Among 11 crystals that contain selenium, which has a formation energy of -0.4352 eV/atom, within 0.0300 eV/atom? We calculate the formation energy for one candidate after another with r2SCAN in the unnamed code. The table lists the known mean atomic mass of every candidate.

```
candidate,structure,mean atomic mass (u)
In2CuAgTe2Se2,C2,101.77
Hg4Te3Se,P-43m,158.02
MoSe3O12,P4,32.80
Ni3Cu3SeS5,P3m1,50.50
ZnCd3Se4,R-3m,89.81
Ag2SiSe3,Cmc2_1,80.12
Mg3Zn3Se2S4,P3m1,46.27
MgCd2Se2S,I-4m2,73.19
Zn5Se4S,R3m,67.48
Ag2SnTe2Se,Cmc2_1,111.44
CdHgSnSe3,P3m1,111.44
```

Among crystals that contain selenium, a higher mean atomic mass mostly goes with a higher formation energy, according to earlier results. The search uses this rule.

1. The first run concerns ZnCd3Se4 and gives -0.6150 eV/atom.
2. This is too low, so a crystal with a higher mean atomic mass is tried next: CdHgSnSe3, whose mean atomic mass is 111.44 u. It gives -0.3677 eV/atom.
3. A straight line through the last two results puts the target at a mean atomic mass of about 105.54 u. Of the remaining candidates, In2CuAgTe2Se2 comes nearest (101.77 u). It gives -0.4393 eV/atom.

This crystal is the one sought, and the search ends.